Target: a volume per atom of 20.607 Å³ for Cu6Hg3As4S12 (R3), within 0.009 Å³. Calculations with PET-MAD-S 1.6 in UPET search over strain along [0001] under uniaxial stress. Only the settings 0, +0.5, +1 and +1.5 % are available for runs.

A first calculation at 0 % yields 20.492 Å³.

Because stretching a crystal usually gives it more volume, a value that is too low points to +1 %. That setting gives 20.581 Å³.

The last two runs, joined by a straight line, point to about +1.29 %. +1.5 % is the closest available and gives 20.628 Å³.

Between the neighbouring settings +1 % and +1.5 % the result passes 20.607 Å³, yet neither result is within tolerance. Closest: +1.5 %, with 20.628 Å³. Interpolating linearly gives about +1.28 %.